Finding the share of Si replaced by Sn that gives SiO2 (P6_3/mmc) a target lattice parameter a

We look for the share of Si replaced by Sn at which SiO2 (P6_3/mmc) has a lattice parameter a of 5.4301 Å, within 0.0500 Å, and run MACE-MPA-0 calculations in MACE to find it. A run is possible at 0, 25, 50, 75 and 100 %, and at no setting in between or beyond.

A first run at 50 % returns 5.8030 Å.

That is too high, and one run does not show which way to go, so a second run follows at 25 %. It gives 5.4613 Å. With this result inside the tolerance, the search is complete.